We are given 11 crystals of space group Cm. We look for one whose minimum optical phonon frequency equals 28.51 cm⁻¹ to within 3.00 cm⁻¹. Each candidate is calculated separately with PET-OMAD-S in UPET 0.3.1. The table lists the bulk modulus of each candidate. These values come from earlier calculations.

| candidate | bulk modulus (GPa) |
|---|---|
| Si3Ge2Sn3C4 | 117.30 |
| Sc2Sb2Te5Se | 24.27 |
| Si3GeSnC3 | 140.44 |
| In4AsP3 | 62.11 |
| ScGa4InN6 | 161.62 |
| In3SbTe5Se | 35.47 |
| Si2GeSnC2 | 130.10 |
| Ga3B3Sb4As2 | 75.18 |
| Zn3CdSe4 | 58.48 |
| InB5Sb5As | 88.21 |
| Si5Ge5PbC | 76.74 |

We can use a trend found in earlier results for crystals of space group Cm. In these crystals, the minimum optical phonon frequency is mostly higher where the bulk modulus is higher. That guides our choice. We start with Si2GeSnC2. The calculation gives 115.29 cm⁻¹. That value is too high. A lower bulk modulus should help, so we try In3SbTe5Se (35.47 GPa). The result is 28.90 cm⁻¹. This lies within the tolerance. The search therefore stops at this crystal.